To find which of 11 gallium vacancies reaches a defect formation energy of 6.94 eV within 0.20 eV, the candidates are calculated in turn with PET-OMat-S in UPET. Before the search begins, the outward shift of the neighbours of each candidate is taken from earlier calculations and listed in the table that follows.

| candidate | crystal structure | defect | mean outward shift of neighbours (Å) |
|---|---|---|---|
| GaInSb2 | Cm | Ga vacancy, cell of 35 atoms | 0.03 |
| Al2GaInP4 | P3m1 | Ga vacancy, cell of 31 atoms | -0.03 |
| Al3Ga5N8 | P3m1 | Ga vacancy (site 5 of 5), cell of 47 atoms | 0.20 |
| Ga13C2 | R-3m | Ga vacancy (next to 6 Ga), cell of 29 atoms | -0.21 |
| GaAlN2 | P3m1 | Ga vacancy, cell of 35 atoms | 0.17 |
| Ga3Sb2As | P3m1 | Ga vacancy (next to 4 Sb), cell of 23 atoms | -0.26 |
| ScAl3Ga2N6 | C2/m | Ga vacancy, cell of 35 atoms | 0.11 |
| GaInAs2 | R3m | Ga vacancy (site 2 of 2), cell of 31 atoms | -0.15 |
| Ga2InN3 | P3m1 | Ga vacancy (site 1 of 4), cell of 35 atoms | 0.32 |
| InGaZnO4 | R3m | Ga vacancy, cell of 27 atoms | 0.17 |
| GaInSbAs | P3m1 | Ga vacancy (next to 4 As), cell of 31 atoms | -0.10 |

For gallium vacancies, earlier results indicate that the defect formation energy is mostly higher where the outward shift of the neighbours is larger. The search uses this to decide which candidate to try. The first candidate is the Ga vacancy in ScAl3Ga2N6, with a calculated defect formation energy of 4.30 eV. The last result falls short of the target, so the Ga vacancy in Al3Ga5N8 is calculated next, with a larger outward shift of the neighbours of 0.20 Å. It gives 6.98 eV. The search is complete after two runs, because this crystal matches the target within the tolerance.